For MgZn3O4 (P3m1), the share of Mg replaced by Sn giving a lattice parameter c of 10.77 Å within 0.05 Å is located by calculations with MACE-MPA-0 in MACE. Runs can be performed at 0, 33.3, 66.7 and 100 %, and at no other setting.

At 0 %, the first run yields 10.57 Å. The first run used the extreme setting at one end of the available range, and its value was already too low. Only settings on one side of it could therefore raise the value, and the next run used 66.7 %, which gave 11.25 Å. A linear estimate based on the last two runs points to about 20 %, and the nearest available setting, 33.3 %, yields 10.77 Å. This is within the tolerance, and the search was stopped after three runs.